### Reaching a chosen lattice parameter a in VHgPb3P4 (P-43m) by adjusting pressure

Calculations with PET-MAD-S 1.6 in UPET 0.3.1 are used to determine the pressure at which the lattice parameter a of VHgPb3P4 (P-43m) comes to 6.0597 Å, within a tolerance of 0.0100 Å. The settings available for the runs are limited to 0, 2, 4, 6 and 8 GPa.

A first calculation at 0 GPa returns 6.2659 Å. The result up to this point is too high. It is known that pressure usually shortens the lattice parameters, so the setting has to be shifted accordingly, and with 4 GPa the calculation gives 6.1246 Å. If the last two results are joined by a straight line, the target falls at about 5.8 GPa. The closest setting on offer is 6 GPa, which gives 6.0663 Å. Since this is within the tolerance, no further runs are needed, and the search ends after three runs.